Calculations with PBEsol in GPAW were run on one candidate at a time to find which of 11 hydrogen interstitials in crystals that contain aluminium had a defect formation energy of -0.805 eV, within 0.080 eV. Values of maximum shift of a host atom for each candidate, taken from earlier calculations, were as follows.

```
candidate  crystal structure                                                                   defect  max. shift of a host atom (Å)
Al2TeC                   R3m                                         H interstitial, cell of 29 atoms                          0.833
Al3AsP2                 P3m1                                         H interstitial, cell of 25 atoms                          0.700
Al4Cu                 I4/mmm                                         H interstitial, cell of 26 atoms                          0.128
AlP                    I-4m2  H interstitial, −2% biaxial strain in the (001) plane, cell of 33 atoms                          0.845
Al                       hcp                                         H interstitial, cell of 49 atoms                          0.054
GaAlAs2                   Cm                                         H interstitial, cell of 33 atoms                          0.369
TaNb2Al9                Immm                                         H interstitial, cell of 37 atoms                          0.070
Al2PbS4                 Cccm                                         H interstitial, cell of 29 atoms                          0.337
Ti3Al               P6_3/mmc                                         H interstitial, cell of 25 atoms                          0.025
AlAs                wurtzite                                         H interstitial, cell of 37 atoms                          0.455
TiAl3                 I4/mmm                                         H interstitial, cell of 37 atoms                          0.064
```

For hydrogen interstitials in crystals that contain aluminium, earlier results indicated that defect formation energy mostly rose with maximum shift of a host atom, with a larger maximum shift of a host atom giving a higher defect formation energy. Candidates were chosen accordingly.

The H interstitial in Al4Cu was calculated first and gave 0.595 eV. The result was above the target, so the next candidate had a smaller maximum shift of a host atom. This was the H interstitial in Ti3Al (0.025 Å), which gave -0.819 eV. This crystal was accepted as the one sought, which ended the search.